Calculations with BEEF-vdW in VASP are used to find, among 12 crystals that contain tin, a crystal with a mean nearest-neighbour distance of 2.66 Å, within 0.03 Å. The candidates are treated one at a time.

Values of the mean atomic mass, available beforehand for every candidate, are collected in the table below.

```
candidate,structure,mean atomic mass (u)
CoSnO3,R-3,45.1
MgCdSn2P4,I-4,62.3
RuSn2,I4/mcm,112.8
CdCu2SnTe4,Aem2,108.6
Cu2HgSnTeSeS2,Cm,89.6
Pd3Sn,Fm-3m,109.5
CdCu2SnSe4,I-42m,84.3
Hf3SnO8,I-42m,65.2
Hg2GeSnP4,I-4,89.6
Ti3Sn,Cu3Au type,65.6
HfSn3O8,I-42m,55.2
Cu2SnTe3,Imm2,104.8
```

For crystals that contain tin, previous results suggest that the mean atomic mass and the mean nearest-neighbour distance tend to rise together: those with a higher mean atomic mass mostly have a larger mean nearest-neighbour distance. This serves as a guide in the present search.

The search begins with MgCdSn2P4, for which the calculation gives 2.56 Å. To raise the result, a candidate with a higher mean atomic mass is selected, namely Hf3SnO8 (65.2 u). It yields 2.04 Å. With Hf3SnO8, the result diverged from the target in spite of the rule of thumb, which suggests that more than the mean atomic mass is involved. To raise the result, a candidate with a higher mean atomic mass is selected, namely Pd3Sn (109.5 u). It yields 2.80 Å. Drawing a straight line through the two most recent results, the target corresponds to a mean atomic mass of roughly 101.3 u. Among the candidates left, Cu2SnTe3, with 104.8 u, lies closest, and its calculation gives 2.66 Å. With this result, the crystal sought has been found, the target of 2.66 Å having been met after four runs.